**Screening crystals that contain nitrogen by density**

Aim: among 11 crystals that contain nitrogen, find one with a density of 4.0 g/cm³, within 0.3 g/cm³. Candidates are calculated one by one with BLYP in VASP 6.6.1. Each candidate's mean atomic mass is known beforehand. The values are as follows.

```
candidate  structure  mean atomic mass (u)
CuBC4N4        P-43m                  17.8
AgPN2          I-42d                  41.7
TaNbCN        P4/mmm                  75.0
V4N            Pm-3m                  43.6
ZrIn2S2N2      P-6m2                  59.0
Sc4InN5       I4/mmm                  36.5
NbN        NiAs type                  53.5
NbN          WC type                  53.5
Zr3Hf3N8        R-3m                  65.8
Nb2AlN          R-3m                  56.7
HfMoCN           R3m                  75.1
```

Earlier results for crystals that contain nitrogen show that those with a higher mean atomic mass mostly have a higher density. This guides the choice here, though the rule is drawn from crystals that contain nitrogen only.

Starting with Nb2AlN, the result is 6.4 g/cm³. Since the value is too high, AgPN2 is chosen for its lower mean atomic mass of 41.7 u. Its result is 5.9 g/cm³. Too high. The next candidate should have a lower mean atomic mass, so Sc4InN5 (36.5 u) is tried. It gives 5.0 g/cm³. Above the target, so the search moves to a lower mean atomic mass. CuBC4N4, with 17.8 u, gives 1.8 g/cm³. The search stops here without a result. The target was 4.0 g/cm³. Going by the rule and the values gathered, the mean atomic mass should lie between 17.8 u and 36.5 u, yet no candidate still to be tried falls within those bounds. Sc4InN5 came closest, at 5.0 g/cm³.